Goal: the pressure that brings the lattice parameter c of LaTaP2Cl2 (R-3m) to 20.670 Å, within 0.100 Å. Each run is a calculation with PBE in the unnamed code. The calculations can be set up at 0, 2, 4 and 6 GPa, and at no other settings.

I start at 0 GPa, which gives 21.624 Å. The value so far is too high. Since pressure usually shortens the lattice parameters, the next run moves to 2 GPa, which gives 21.144 Å.

From the last two runs, a linear estimate gives 4.0 GPa. The closest setting available is 4 GPa, and it gives 20.625 Å. The target of 20.670 Å is now met within the tolerance, so the search ends after three runs.